## Finding the pressure at which Ga2In3BN6 (P3m1) reaches a target minimum direct gap

We search for the pressure at which the minimum direct gap of Ga2In3BN6 (P3m1) equals 0.306 eV within 0.007 eV, using PBE in SIESTA. Runs can only be done at 0, 2.5, 5 and 7.5 GPa. Nothing in between is available.

At 0 GPa, the first calculation yields 0.204 eV.

Run 1 was at an end of the available range. The value was too low. The search continues on the one remaining side. Setting 2.5 GPa gives 0.258 eV.

From a linear estimate through the last two points, the target lies near 4.7 GPa. The closest available setting, 5 GPa, yields 0.306 eV.

This meets the tolerance, which ends the search after three runs.

The table lists all runs described above, in the order in which they were made.

\begin{tabular}{lr}
\hline
pressure (GPa) & minimum direct gap (eV) \\
\hline
0 & 0.204 \\
2.5 & 0.258 \\
5 & 0.306 \\
\hline
\end{tabular}